### Picking a crystal by Debye temperature among crystals of four elements

The goal is a Debye temperature of 229.75 K, within 20.00 K. There are 10 crystals of four elements to choose from, and each is calculated with PET-OMAD-S in UPET only when needed. For each candidate, the volume per atom was obtained in earlier calculations. The values are collected here.

```
candidate    structure  volume per atom (Å³)
Y6AlInN8         P-42m                 16.50
MgPb2TeSe2        Immm                 27.29
Mg2Zn3Hg3S8       P3m1                 22.25
ZrHfV2Re2         Pmma                 16.43
VW2CN2            Amm2                  9.65
Pb6Te2SeS3        C2/m                 28.64
Li2HgSiSe4        Aem2                 23.89
Hf2TiNb2N5        I4mm                 10.69
Ga2CdSnSb4          Cm                 31.29
GaInAg2Te4        Fmm2                 31.58
```

Among crystals of four elements, earlier results show that a larger volume per atom mostly goes with a lower Debye temperature. We use this to choose the next candidate.

As a first candidate, MgPb2TeSe2 gives 207.23 K.

The result is too low, so the search moves to a smaller volume per atom. For Li2HgSiSe4, with 23.89 Å³, the value is 187.30 K.

The result for Li2HgSiSe4 moved away from the target, against the rule of thumb, so volume per atom is not all that counts. The search goes on. With the value below the target, Mg2Zn3Hg3S8 is chosen for its smaller volume per atom of 22.25 Å³. It yields 229.74 K.

Here the search ends, since this is the crystal we wanted.